Which of 11 crystals that contain indium reaches a minimum optical phonon frequency of 58.79 cm⁻¹, within 4.00 cm⁻¹? To answer this, the minimum optical phonon frequency is calculated with PET-OMat-S in UPET 0.3.1, one candidate after another.

As a starting point, the table below collects the bulk modulus of each candidate, as obtained in earlier calculations.

```
candidate    structure  bulk modulus (GPa)
GaIn7Sb2As6         Pm               45.30
AlIn4Sb4As        Imm2               40.92
VInGeC             R3m               70.70
YSc6InN8          C2/m              183.57
AlGa2In3P6        P31m               66.68
In5As4P            R3m               49.78
GaIn6As6P          R3m               50.38
In7AsP6            R3m               56.69
InBN2            P-4m2              198.54
InFePd6         P4/mmm              146.05
AlIn2SbAs2          Cm               48.53
```

Earlier results for crystals that contain indium show that those with a higher bulk modulus mostly have a higher minimum optical phonon frequency, and this trend guides the choice of candidates.

1. The first candidate is In7AsP6, and its minimum optical phonon frequency is calculated to be 28.52 cm⁻¹.
2. Because the value is below the target, VInGeC is tried next, since its bulk modulus of 70.70 GPa is higher. It returns 61.55 cm⁻¹.

This is accordingly the crystal that the search set out to find.